ZnBe3TeSe2S (Cm): the thickness of a film with (010) faces is sought at which the mean nearest-neighbour distance equals 2.206 Å within 0.003 Å. Runs use r2SCAN+D4 in the unnamed code. The available settings are limited to 3.8, 7.6, 11.4 and 15.2 Å.

The search begins at 3.8 Å, with a result of 2.139 Å. The first run used the setting at one end of the range, and its value came out too low. That leaves only the settings on one side, so 7.6 Å is tried next. It gives 2.156 Å. The value moved toward the target without reaching it, so the next run goes further, to 15.2 Å. It gives 2.206 Å. The target was 2.206 Å. This result is within tolerance, and the search stops here.